Tuning the band gap of Li2O (antifluorite) by share of Li replaced by Na

The aim is to find the share of Li replaced by Na that brings the band gap of Li2O (antifluorite) to 2.3 eV, to within 0.2 eV. Calculations use PBEsol in VASP. The available settings are 0, 37.5, 50, 75 and 100 %, and runs are limited to these.

At 100 %, the first result is 1.9 eV. Starting from an extreme setting left just one direction open once the first value proved too low. Next in line is 50 %, which yields 3.0 eV. The linear estimate from the last two runs is about 82 %. At 75 %, the nearest setting available, the result is 2.4 eV. This lies within the tolerance of the target, so the search ends after three runs.